Finding the biaxial strain in the (110) plane that gives MgC2 (rutile) a chosen minimum direct gap

For MgC2 (rutile), we search for the biaxial strain in the (110) plane that brings the minimum direct gap to 2.67 eV, accepting any result within 0.01 eV. All runs use PBEsol in Quantum ESPRESSO. Runs are available at -0.8, 0, +0.8 and +1.6 % and at no other settings.

Starting at +0.8 %, we get a result of 2.78 eV. The result is higher than wanted. Which way to move is not yet known from one run, so the next calculation is at 0 %. It gives 2.73 eV. A straight line through the last two runs reaches the target at about -0.96 %. The nearest available setting is -0.8 %, which gives 2.67 eV. This is within the tolerance, so the search is complete.

The table below lists every run described above, in the order in which it was made.

```
strain (%)  minimum direct gap (eV)
0.8                            2.78
0                              2.73
-0.8                           2.67
```